At which biaxial strain in the (10-10) plane does the band gap of Zn2CdHgS4 (P3m1) reach 1.623 eV, within 0.010 eV? This is determined here through HSE06@PBE calculations in GPAW. All calculations start from geometries previously relaxed with PBEsol. Only the settings -1, 0, +1 and +2 % are accessible to the calculations.

Starting at 0 %, the value obtained is 1.811 eV. This is too high. As a single run does not show which direction to take, a second run is made at +2 %. It gives 1.617 eV. This meets the target within the tolerance. The search concludes after two runs.